Screening crystals that contain gallium for a target band gap

Which of 10 crystals that contain gallium has a band gap of 2.23 eV, within 0.10 eV? We calculate the band gap for one candidate at a time with PBEsol in Quantum ESPRESSO 7.5.

Earlier calculations provide the mean nearest-neighbour distance for all candidates, as listed here.

```
candidate         mean nearest-neighbour distance (Å)
GaBSb2 (P-4m2)                                   2.40
Ga5AsP4 (R3m)                                    2.36
Ga7P5N2 (R3m)                                    2.18
NbGa10Mo (R-3)                                   2.68
Zr2GaRh (Pmmm)                                   2.86
AlGaB2N4 (Amm2)                                  1.69
AlGaPN (Pmm2)                                    2.06
GaInCu2Te4 (I-4)                                 2.59
Ga2O3 (C2/m)                                     1.87
Al4Ga3InO12 (R3)                                 1.90
```

The search relies on a rule for crystals that contain gallium. From earlier results, those with a larger mean nearest-neighbour distance mostly show a smaller band gap.

Candidate 1 is GaBSb2, with a result of 0.00 eV. This falls short. The next candidate, AlGaB2N4, has a smaller mean nearest-neighbour distance of 1.69 Å. Its result is 2.99 eV. A straight line through the last two results puts the target at a mean nearest-neighbour distance of about 1.87 Å. Among those left, Ga2O3 comes nearest (1.87 Å). It gives 2.23 eV. This crystal is the match. The search took three runs.